Searching crystals that contain holmium for a target density of states near the Fermi level

Using VASP with PBEsol, we calculate the density of states near the Fermi level of 8 crystals that contain holmium, one at a time, looking for a value of 8.33 states/eV per atom within 0.30 states/eV per atom. For each candidate the mean nearest-neighbour distance is known from earlier work, and the values are shown below.

| candidate | structure | mean nearest-neighbour distance (Å) |
|---|---|---|
| HoFe2Sn2 | I4/mmm | 2.6908 |
| HoPtSb | half-Heusler | 2.8297 |
| HoBi | rock salt | 3.1288 |
| HoOs2Sn2 | I4/mmm | 2.7458 |
| HoNiSb | half-Heusler | 2.7150 |
| HoPtBi | P4_2/mmc | 2.9215 |
| Ho2ZnPd | P4/mmm | 3.0073 |
| HoSb | rock salt | 3.0641 |

Among crystals that contain holmium, a larger mean nearest-neighbour distance has mostly gone with a higher density of states near the Fermi level in earlier results. This helps us decide which candidate to try. Our first candidate, HoPtSb, gives 2.11 states/eV per atom. The result is below the target, so we move to a crystal with a larger mean nearest-neighbour distance. We choose HoBi (3.1288 Å), which gives 8.92 states/eV per atom. From a straight line through the two most recent results, we need a mean nearest-neighbour distance of about 3.1029 Å. HoSb, with 3.0641 Å, is the closest of the remaining candidates and gives 8.83 states/eV per atom. Too high. A smaller mean nearest-neighbour distance should help, so Ho2ZnPd is next, with a mean nearest-neighbour distance of 3.0073 Å. It gives 3.75 states/eV per atom. Over four runs, no crystal matched. Taking the results and the search rule together, the mean nearest-neighbour distance of the crystal sought ought to lie between 3.0073 Å and 3.0641 Å. No candidate left untried has a value in that range, so the search ends here. The best result was 8.83 states/eV per atom, for HoSb.